To find which of 14 crystals of space group Cmmm comes within 0.100 eV/atom of a formation energy of -1.603 eV/atom, I ran r2SCAN in GPAW for one candidate at a time. For every candidate, the mean atomic mass is known in advance:

```
candidate    mean atomic mass (u)
HfSi                        103.3
NbRe                        139.6
ZrHf2SiO8                    50.4
Zr4CN3                       52.4
AlMo                         61.5
WMo3                        117.9
Sr3HfSn2S9                   64.5
HfTaNb2C4                    74.2
NbMo                         94.4
Al6Co2RhRu3                  57.2
Tl6SiGeF14                   72.4
HfTiS4                       59.1
NbRe3                       162.9
WMoO6                        47.0
```

In earlier results for crystals of space group Cmmm, the formation energy was mostly higher where the mean atomic mass was higher. I took this as the guide for the search. NbRe comes first. The calculation gives -0.199 eV/atom. The result is above the target, so I took NbMo, with a lower mean atomic mass of 94.4 u. It gives -0.085 eV/atom. Against the rule of thumb, NbMo moved the value away from the target. The mean atomic mass evidently does not decide alone. I continued from there. Since the value is too high, the next choice is WMoO6, whose mean atomic mass is lower at 47.0 u. The result is -2.115 eV/atom. The last two results give a linear estimate of about 59.0 u for the mean atomic mass. Among the remaining candidates, HfTiS4 is nearest at 59.1 u. It gives -1.550 eV/atom. This is the crystal in question. The search is finished after four runs.